You want to know which of 12 crystals of space group R3m that contain sulfur comes to a formation energy of −0.6259 eV/atom, give or take 0.0300 eV/atom. I work through them one at a time with PBE+D3 in CP2K. From earlier calculations, the candidates have the following values of mean nearest-neighbour distance.

| candidate | mean nearest-neighbour distance (Å) |
|---|---|
| AuSbSeS | 2.435 |
| Cd5Hg3SeS7 | 2.558 |
| BiSbS3 | 2.764 |
| Zn3Cd5SeS7 | 2.441 |
| Al2SeS | 2.390 |
| Sb2Te2S | 2.935 |
| Zn4CdTeS4 | 2.398 |
| Cd5Hg2TeS6 | 2.572 |
| BiSb3S6 | 2.748 |
| CuInS2 | 2.364 |
| HgPbS2 | 2.788 |
| In2SeS | 2.610 |

Earlier results for crystals of space group R3m that contain sulfur show that those with a larger mean nearest-neighbour distance mostly have a higher formation energy, and I use that to guide the choice. BiSbS3 goes first, at −0.3579 eV/atom. Since the result lies above the target, I pick Cd5Hg3SeS7, whose mean nearest-neighbour distance is smaller at 2.558 Å. It gives −0.5461 eV/atom. A straight line through the last two results puts the target at a mean nearest-neighbour distance of about 2.471 Å. Of the crystals left, Zn3Cd5SeS7 comes nearest (2.441 Å), and it gives −0.7778 eV/atom. I have no untried candidate left in the range that matters. The data and the search rule put the mean nearest-neighbour distance of the wanted crystal between 2.441 Å and 2.558 Å, yet every remaining crystal lies outside that window. Cd5Hg3SeS7 comes closest with −0.5461 eV/atom.